**Searching crystals that contain nitrogen for the desired elastic constant C44**

The aim here is to find which of 12 crystals that contain nitrogen has an elastic constant C44 of 29.39 GPa within 6.00 GPa, calculating the elastic constant C44 with PBEsol in VASP for one candidate at a time.

For each candidate, the formation energy is already known from previous calculations and is shown below.

```
candidate    structure  formation energy (eV/atom)
In3SbN2          I-4m2                        0.19
YGa2InN4         P-42m                       -0.60
Zr2Hf3N5        I4/mmm                       -1.98
YSc2InN4         I-4m2                       -1.42
Fe3NiN           Pm-3m                       -0.12
BN         zinc blende                       -1.39
HfNbW2N4          P3m1                       -0.85
TaVN            P4/nmm                       -1.00
YZrN2             R-3m                       -1.97
ZrTi2N3         I4/mmm                       -1.90
ZnCdC2N4          R-3m                        0.02
Sc3ZrN4          Pm-3m                       -2.11
```

Earlier results for crystals that contain nitrogen show that those with a higher formation energy mostly have a lower elastic constant C44, and this guided the choice of candidates.

The first calculation, for YZrN2, gives an elastic constant C44 of 170.24 GPa. Being too high, the result leads to TaVN, a candidate with a higher formation energy of -1.00 eV/atom. Its calculation gives 130.64 GPa. To bring the value down, the search moves to a higher formation energy and takes Fe3NiN (-0.12 eV/atom), which gives 61.18 GPa. The value is too high, which points to a crystal with a higher formation energy, and In3SbN2, whose formation energy is 0.19 eV/atom, yields 2.92 GPa. From a straight line through the last two results, the target should lie at a formation energy of about 0.05 eV/atom. Among the remaining crystals, ZnCdC2N4, at 0.02 eV/atom, is closest and gives 10.67 GPa. No untried candidate lies in the range where the search now points. The results so far, read together with the guiding rule, indicate a formation energy between -0.12 eV/atom and 0.02 eV/atom for the wanted crystal, and every candidate not yet computed lies outside it. The search therefore concludes here, with ZnCdC2N4 at 10.67 GPa as the closest result.